The question was at which biaxial strain in the (001) plane the volume per atom of V4GaS8 (F-43m) comes to 16.678 Å³, within 0.030 Å³. I answered it by calculations with PET-OMAD-S in UPET. The calculations can only be carried out at -1.5, -0.75, 0, +0.75 and +1.5 %, so the answer is limited to these settings.

At 0 %, the first calculation gave 16.556 Å³. It is known that stretching a crystal usually gives it more volume. As the value was too low, the next run used +0.75 %, and the result was 16.687 Å³. With this result the target is met within the tolerance, after two runs.